The task is to find, among 8 crystals of space group P4/nmm, one whose band gap equals 8.592 eV within 0.300 eV. Calculations with DD-r2SCANH in VASP are done one candidate at a time. Before these calculations, all structures were relaxed with PBEsol.

Below, the candidates appear with their known mean atomic mass.

| candidate | mean atomic mass (u) |
|---|---|
| Na2GaH4ClO4 | 18.3 |
| Na2BH4ClO4 | 13.4 |
| Na2AlH4ClO4 | 14.7 |
| Na2InH4ClO4 | 22.0 |
| KMnSb | 71.9 |
| CsMnSb | 103.2 |
| RbMnSb | 87.4 |
| Na2ScH4ClO4 | 16.2 |

We draw on earlier results for crystals of space group P4/nmm. In these, a higher mean atomic mass usually comes with a smaller band gap. The search is guided accordingly. The search starts with Na2AlH4ClO4, which gives 9.076 eV. Too high. We move to a higher mean atomic mass and select Na2GaH4ClO4, with 18.3 u. There the value is 8.530 eV. The search is complete after two runs. This is the crystal sought.